**Finding the biaxial strain in its plane that gives TiTaTe2S2 (single layer) a chosen mean nearest-neighbour distance**

The aim is to find the biaxial strain in its plane at which the mean nearest-neighbour distance of TiTaTe2S2 (single layer) reaches 2.5516 Å, within 0.0010 Å. Calculations with SevenNet-l3i5 in SevenNet 0.13.0 answer this. The search is restricted to -2, -1, 0, +1 and +2 %, since runs are possible at these settings alone.

Starting at +1 %, the calculation returns 2.5706 Å. It is known that stretching a crystal usually moves its atoms apart. With the current value too high, this fixes the side on which the next setting lies. The run at 0 % gave 2.5640 Å.

Following a straight line through the two latest results, the target should lie near -1.9 %. The run is made at -2 % and yields 2.5517 Å. The target of 2.5516 Å is met at -2 %, where the result is 2.5517 Å.